Calculations with PBEsol in GPAW seek the share of Mg replaced by Cd at which the mean nearest-neighbour distance of KMgF3 (cubic perovskite) equals 2.1774 Å, within 0.0090 Å. Calculations are available only at 0, 33.3, 66.7 and 100 %.

The search starts at 100 %. This gives 2.3717 Å. A result that is too high at an extreme setting leaves settings on one side only. The search therefore continued with 33.3 %. This run gave 2.1827 Å. The value is within the tolerance of the target, so the search stopped.